The task is to find the thickness of a film with (11-20) faces that brings the band gap of AgBr (wurtzite) to 2.089 eV within 0.040 eV. I use PBEsol in the unnamed plane-wave code for each run. For the calculations, I am limited to 4.4, 8.7, 13.1 and 17.4 Å.

At 17.4 Å I obtain 1.310 eV.

Starting from the extreme setting gave a value that is too low, so I move inward to 8.7 Å. The result is 1.632 eV.

The direction was right, the step too small, so I try 4.4 Å further on, which gives 2.113 eV.

I am now within the tolerance of the target and stop after three runs.